Finding the biaxial strain in the (001) plane that gives BaSrZrTiO6 (Pmm2) a target density

Here we search for the biaxial strain in the (001) plane that brings the density of BaSrZrTiO6 (Pmm2) to 5.310 g/cm³ within 0.010 g/cm³, using MACE-MPA-0 in MACE. Only 0, +1.5, +3 and +4.5 % can be chosen as settings for a run.

Our first calculation is at 0 %. It gives 5.400 g/cm³.

At this point the value is too high. Recall that stretching a crystal usually lowers its density. Following this, we move to +1.5 %, which gives 5.311 g/cm³.

Since this lies within the tolerance, we stop here.